Finding a match in density of states near the Fermi level among crystals that contain vanadium

Here's a search through 8 crystals that contain vanadium for a density of states near the Fermi level of 0.33 states/eV per atom (tolerance 0.01 states/eV per atom). Each density of states near the Fermi level is an r2SCAN+D3(BJ)-ATM calculation in the unnamed plane-wave code, done one candidate at a time. The crystal structures were relaxed beforehand with a different method, PBE+D3(BJ).

For each candidate, the mean atomic mass is already available:

| candidate | structure | mean atomic mass (u) |
|---|---|---|
| TaVS5 | Pmm2 | 56.03 |
| LaVS4 | P2/m | 53.02 |
| HfVS4 | P2/m | 59.61 |
| LaVSe4 | P2/m | 84.29 |
| LaVTe4 | P2/m | 116.71 |
| NbVSe2S2 | P3m1 | 60.99 |
| VPtSe3S | P3m1 | 85.83 |
| VSnS4 | P2/m | 49.65 |

The earlier results for crystals that contain vanadium point to a trend: a higher mean atomic mass mostly goes along with a higher density of states near the Fermi level. That's what guides the choice here. The first candidate is TaVS5, and its density of states near the Fermi level comes out at 0.22 states/eV per atom. Since the result is below the target, I picked a crystal with a higher mean atomic mass, NbVSe2S2 with 60.99 u, and got 0.46 states/eV per atom. Going by a straight line through the last two results, the target sits at roughly 58.30 u in mean atomic mass. Next is HfVS4 (59.61 u), the closest match left, at 0.34 states/eV per atom. This crystal fits 0.33 states/eV per atom, which means the search is over after three runs.